The target is a density of 3.40 g/cm³, within 0.40 g/cm³, and the candidates are 12 crystals with the cubic Laves structure. Calculations with PET-OMat-S in UPET are run for one of them at a time.

The following table shows the mean atomic mass, which is known for every candidate.

```
candidate	mean atomic mass (u)
CaNi2	52.5
ZrIr2	158.6
CaAl2	31.3
GdZn2	96.0
MgZn2	51.7
TaNb2	122.3
SrPd2	100.2
BaAl2	63.8
Co2W	100.6
MgAg2	80.0
SrAl2	47.2
CaIn2	89.9
```

Among crystals with the cubic Laves structure, a higher mean atomic mass has mostly gone with a higher density in earlier results. We use this to decide which candidate to try.

Our first choice is ZrIr2. The result is 15.44 g/cm³. Too high. The next candidate, CaNi2, has a lower mean atomic mass of 52.5 u and gives 5.67 g/cm³. Since the value is too high, we pick a candidate with a lower mean atomic mass. That is CaAl2, at 31.3 u, which yields 2.42 g/cm³. Treating the last two results as lying on a straight line, we expect the target near a mean atomic mass of 37.7 u. We take SrAl2, whose mean atomic mass of 47.2 u is closest, and get 3.31 g/cm³. That matches the target of 3.40 g/cm³, so this crystal is the one sought.